Which of 12 films with (11-20) faces has an electron affinity of 4.15 eV, within 0.09 eV? The electron affinity is calculated with HSEsol in the unnamed code, one candidate at a time. Structures were relaxed beforehand with PBEsol. The band gap of each candidate is known from earlier calculations:

```
candidate          crystal structure                   film  band gap (eV)
In2TlP3(11-20)                  P3m1                  6.3 Å           1.14
ScZnAlO4(11-20)                  R3m                  8.0 Å           4.72
Mg2Zn3S5(11-20)                  R3m                  7.7 Å           3.90
MgZn3O4(11-20)                   R3m                  6.4 Å           3.28
InAgO2(11-20)                   R-3m                  6.6 Å           1.75
Pb5TeSeS3(11-20)                 R3m                  8.6 Å           1.67
Mg3ZnO4(11-20)                  R-3m                  6.0 Å           2.96
Al3InSb3As(11-20)                R3m                  8.7 Å           0.90
Y3AlN4(11-20)                   R-3m                  8.3 Å           1.40
Ga4Sb2AsP(11-20)                   –  8 Å, P at the surface           1.35
GaAlP2(11-20)                    R3m                  5.8 Å           1.03
Ga5As3P2(11-20)                  R3m                  7.9 Å           1.62
```

Guide for the choice: in earlier results for films with (11-20) faces, the electron affinity was mostly smaller where the band gap was larger. The calculation for ScZnAlO4(11-20), the first candidate, yields 2.23 eV. The value falls short of the target, so the next candidate has a smaller band gap. InAgO2(11-20), at 1.75 eV, gives 4.19 eV. This crystal is the one sought, and the search ends here.